Search for the share of As replaced by Sb that brings the volume per atom of Ga2AsP (Pm) to 24.029 Å³, within 0.100 Å³. The values are calculated with MACE-MPA-0 in MACE. Runs can be made only at 0, 33.3, 66.7 and 100 %. Settings in between cannot be run.

A first calculation at 100 % yields 24.975 Å³. A value that is too high at an end setting leaves one direction open. The search takes that direction. 66.7 % gives 24.023 Å³. The result is close enough to the target 24.029 Å³. No further run is needed. For exactly 24.029 Å³, interpolation gives about 66.9 %.